Matching a target minimum direct gap within crystals that contain calcium

Which of these 10 crystals that contain calcium reaches a minimum direct gap of 7.4 eV (within 0.2 eV)? We check one candidate after another with HSE06@PBE calculations in GPAW. The structures used here come from an earlier relaxation with PBE.

The mean atomic mass is already known for every candidate, as listed below.

```
candidate            mean atomic mass (u)
Ca2Li2Mg2O5 (P-3m1)                    20
RbCa4AsO3 (P-6m2)                      41
CaCdO2 (P4/mmm)                        46
CaSnBi2O6 (R-3)                        67
CaLi2MgP2O8 (P-3)                      19
CsCaI2Cl (P4/mmm)                      92
CaSO4 (F-43m)                          23
SrCaTeS (R3m)                          72
CaCO3 (Pnma)                           20
Ca3ZnO4 (Pm-3m)                        31
```

For crystals that contain calcium, earlier results suggest that the mean atomic mass and the minimum direct gap tend to move in opposite directions: a higher mean atomic mass mostly means a smaller minimum direct gap. That guides which candidate to try. Our first calculation is for Ca2Li2Mg2O5. The result is 6.0 eV. Since that falls short, we go for a lower mean atomic mass. CaLi2MgP2O8, with a mean atomic mass of 19 u, gives 7.4 eV. This crystal meets the target of 7.4 eV within the tolerance, and the search ends.